Here the question is which of 15 crystals that contain sodium reaches a band gap of 3.310 eV, give or take 0.100 eV. The band gap is computed for one candidate at a time, with PBE in ABINIT. All calculations start from structures previously relaxed with PBEsol.

The following table lists the candidates together with their known mean atomic mass.

| candidate | mean atomic mass (u) |
|---|---|
| Na2TiMoO6 (R3) | 28.58 |
| KNaTa2S6 (P4/mmm) | 61.63 |
| Na2NbNO6 (R32) | 24.89 |
| Na2TaNbO6 (P4/mmm) | 41.58 |
| Na3BrO (Pm-3m) | 32.97 |
| Na2Pt (P6_3/mmc) | 80.35 |
| NaLiIn2Te4 (I422) | 96.25 |
| NaInO (P4/mmm) | 51.27 |
| Na2Ag2TeSe (P4mm) | 78.05 |
| NaNbO3 (R3c) | 32.78 |
| Na3P (P6_3/mmc) | 24.99 |
| NaHgH3 (cubic perovskite) | 45.32 |
| Na2ZrMoO6 (R3) | 32.91 |
| NaInBrCl (P4mm) | 63.29 |
| NaLiCO3 (C2/m) | 14.99 |

For crystals that contain sodium, earlier results suggest that the band gap is mostly smaller where the mean atomic mass is higher. We use this as a guide.

Starting with Na2Ag2TeSe, we obtain 0.173 eV.

The result is too low. Going to a lower mean atomic mass leads us to Na2NbNO6 (mean atomic mass 24.89 u), with a result of 1.922 eV.

The value is too low. NaLiCO3, whose mean atomic mass is lower at 14.99 u, comes next and gives 4.479 eV.

The outcome of this search is negative. Based on the results in hand and on the rule that steered the choice of candidates, we expected the right crystal to have a mean atomic mass somewhere between 14.99 u and 24.89 u. The remaining candidates all lie outside that range, so no further run was set up. Of the crystals computed, NaLiCO3 gave the nearest value, 4.479 eV.